### Finding the strain along [001] under uniaxial stress that brings Hf3SnO8 (Amm2) to a chosen density

At which strain along [001] under uniaxial stress does the density of Hf3SnO8 (Amm2) reach 9.385 g/cm³, within 0.010 g/cm³? Calculations with PET-OMat-S in UPET answer this. Each candidate setting must come from this list: -1.5, -0.75, 0, +0.75 and +1.5 %.

We start at 0 % and obtain 9.438 g/cm³.
So far the result is too high, and physics points the way: stretching a crystal usually lowers its density. The search therefore tries +0.75 % and obtains 9.382 g/cm³.
This one is within the tolerance, and the search finishes.
Interpolating between the runs, exactly 9.385 g/cm³ would fall at about +0.710 %.